Calculations with PET-MAD-S 1.6, performed in UPET, are used to determine the share of Ag replaced by Cu at which the lattice parameter a of Ag (fcc) equals 4.099 Å to within 0.030 Å. Within this study, a crystal can be evaluated at 0, 25, 75 and 100 % only.

The first run, at 75 %, gives 3.731 Å. The result lies below the target. To establish which way to proceed, the calculation is repeated at 25 %, with the result 3.997 Å. A linear estimate from the last two runs places the target near 6 %. The closest setting available is 0 %, which yields 4.118 Å. This is within the tolerance around the target, and no further runs are needed. The search required three runs in total.

The table that follows lists each of the runs described above, ordered as they were performed.

```
share replaced (%)  a (Å)
75                  3.731
25                  3.997
0                   4.118
```